Among 13 crystals of space group R-3m, which one has a mean nearest-neighbour distance of 2.76 Å to within 0.03 Å? We calculate the mean nearest-neighbour distance with PW91 in VASP, taking one candidate at a time. The table below gives the mean atomic mass of each candidate, which is known beforehand.

\begin{tabular}{lr}
\hline
candidate & mean atomic mass (u) \\
\hline
Sb & 121.8 \\
LaCu2Si & 73.5 \\
KYS2 & 48.0 \\
CoPd & 82.7 \\
LaPd2Si & 95.0 \\
MgZnSe2 & 61.9 \\
Y2C & 63.3 \\
SrCaO2 & 39.9 \\
Sr2N & 63.1 \\
MgGeN2 & 31.2 \\
NiPd & 82.6 \\
LiAlO2 & 16.5 \\
Co3NiSi8 & 38.3 \\
\hline
\end{tabular}

The search is guided by a trend seen in earlier results for crystals of space group R-3m, namely that those with a higher mean atomic mass mostly also have a larger mean nearest-neighbour distance.

Starting with MgGeN2, we obtain a mean nearest-neighbour distance of 2.10 Å.

Since the value is too low, we choose CoPd, which has a higher mean atomic mass of 82.7 u. The calculation yields 2.65 Å.

A straight line through the last two results puts the target at a mean atomic mass of about 93.0 u. Of the candidates left, LaPd2Si comes nearest, at 95.0 u, and it gives 2.70 Å.

A linear estimate based on the last two points places the target at a mean atomic mass of roughly 109.8 u. We therefore calculate Sb, whose mean atomic mass of 121.8 u is closest, and obtain 2.96 Å.

The outcome of this search is negative. Judging from the values already obtained and from the rule that guided the choice of candidates, the crystal sought would have a mean atomic mass somewhere between 95.0 u and 121.8 u. Among the candidates not yet tried, there is none in this range. The closest value we obtained was 2.70 Å, for LaPd2Si.